**The electron affinity of films that contain sulfur and the search for a target value**

Task: find which of 15 films that contain sulfur has an electron affinity of 1.1 eV within 0.1 eV, calculating the electron affinity with HSE06@PBE in GPAW for one candidate at a time. Structures: relaxed with PBEsol before these calculations. Band gap for each candidate, from earlier calculations:

| candidate | crystal structure | film | band gap (eV) |
|---|---|---|---|
| Cd2SeS(11-20) | P3m1 | 8.4 Å | 2.6 |
| BaPbS2(11-20) | R-3m | 4.3 Å | 3.2 |
| Zr3Sn3Se2S10(110) | – | 8 Å, Se at the surface | 1.7 |
| Cd5S3O2(110) | – | 10 Å, O at the surface | 1.6 |
| CdHgS2(10-10) | P6_3mc | 7.2 Å | 1.7 |
| GaInS2(100) | Pmn2_1 | 3.8 Å | 1.9 |
| KCSN(010) | Pbcm | 9.9 Å | 5.3 |
| Rb2S3(100) | Cmc2_1 | 7.4 Å | 2.8 |
| BaCSNCl(010) | P2_1/m | 11.4 Å | 5.2 |
| MgPbSeS(11-20) | R3m | 6.0 Å | 1.5 |
| HfSO(001) | P2_13 | 11.3 Å | 3.3 |
| GeS2(110) | I-42d | 11.8 Å | 3.2 |
| In2TeS(110) | Pmn2_1 | 7.8 Å | 1.3 |
| ZnGa2TeS3(101) | – | 9 Å, Te at the surface | 2.4 |
| ZrSnS4(110) | Imma | 7.7 Å | 1.9 |

The choice is guided by earlier results for films that contain sulfur: a larger band gap mostly means a smaller electron affinity.

The first run, for MgPbSeS(11-20), gives 3.4 eV. Too high, hence BaPbS2(11-20), with band gap 3.2 eV, which is larger. It gives 1.5 eV. A straight line through the last two results puts the target at a band gap of about 3.6 eV. Nearest among those left is HfSO(001) (3.3 eV), which gives 2.4 eV. HfSO(001) contradicts the rule of thumb, moving away from the target. The band gap is not all that counts, and the search goes on. To come down, the search turns to a larger band gap: BaCSNCl(010) (band gap 5.2 eV) yields 1.1 eV. This is the crystal sought. The search took four runs.